## Finding the biaxial strain in the (0001) plane at which LaIr3Si2 (P6/mmm) reaches a target density

The goal is a density of 12.68 g/cm³ for LaIr3Si2 (P6/mmm), within 0.03 g/cm³, by adjusting the biaxial strain in the (0001) plane. The runs below were done with PBE in the unnamed plane-wave code. Of all the settings one might want, only -3, -2, -1 and 0 % can actually be computed.

At 0 % the result is 12.53 g/cm³. Here it helps to recall that stretching a crystal usually lowers its density. The value is currently too low, so the next run uses -1 % and gives 12.69 g/cm³. This result is close enough to 12.68 g/cm³, and the search ends after two runs. Between the runs, an interpolation gives about -0.94 % as the setting for exactly 12.68 g/cm³.